For BaTiO3 (Amm2), the question is what pressure gives a band gap of 1.97 eV, within 0.01 eV. Runs at different settings were calculated in FLEUR with WC. Before these calculations, the crystal structures were relaxed with PBEsol, which is another method. Calculations can only be carried out at the following settings: 0, 2.5, 5 and 10 GPa.

At 0 GPa, the first calculation gives 2.10 eV. Since the first result was too high and it came from the setting at the very end of the range, the search had to move in the only direction left. This led to 5 GPa, which gave 1.97 eV. Since this lies within the tolerance, no further runs are needed.